# On the pressure required for a given lattice parameter a in Al2BN3 (P3m1)

Using ABINIT 10.8.3 and PBEsol, a series of runs was performed on Al2BN3 (P3m1) to locate the pressure at which its lattice parameter a equals 2.891 Å within 0.003 Å. The setting may take the values 0, 3, 6, 9 and 12 GPa and no others.

At 0 GPa, the initial calculation yields 2.944 Å. So far the value is too high. It is known that pressure usually shortens the lattice parameters. The search therefore continues with 3 GPa, and the result is 2.930 Å. From a linear estimate based on the last two runs, about 11.4 GPa is expected to give the target. The calculation is therefore run at 12 GPa and returns 2.893 Å. This agrees with the target of 2.891 Å within the tolerance, and the search ends after three runs.